The target is a mean nearest-neighbour distance of 2.7072 Å ± 0.0008 Å for In8Te3Se3S2 (P3m1). The strain along [1-100] under uniaxial stress is varied, and each setting is evaluated with PBE+D3(BJ) in VASP. Calculations are available only at -2.4, -1.2, 0, +1.2 and +2.4 %.

An initial calculation at 0 % resulted in 2.7035 Å. Because stretching a crystal usually moves its atoms apart, a result that is too low indicates on which side the next setting lies. +1.2 % was therefore run, giving 2.7055 Å. Joining the last two results by a straight line puts the target at roughly +2.2 %. At +2.4 %, the nearest available setting, the result was 2.7075 Å. This lies within the tolerance, and the search was completed.